The target is a minimum direct gap of 3.03 eV for CaS (rock salt), within 0.01 eV. We calculate with PW91 in Elk to locate the pressure that gives it. The structures come from a prior relaxation with PBEsol. Runs are available at 0, 1, 2, 3 and 4 GPa and at no other setting.

At 0 GPa, the first calculation yields 3.11 eV. The opening run at the edge of the range returns a value above the target. That leaves settings on one side only, and 1 GPa comes next, with a result of 3.09 eV.

A straight line through the two latest points meets the target near 4.0 GPa. At 4 GPa, the closest available setting, we obtain 3.00 eV. The linear estimate from the last two runs points to about 3.0 GPa, so we run at 3 GPa, the closest available setting. It yields 3.03 eV. The result lies within the tolerance, which ends the search after four runs.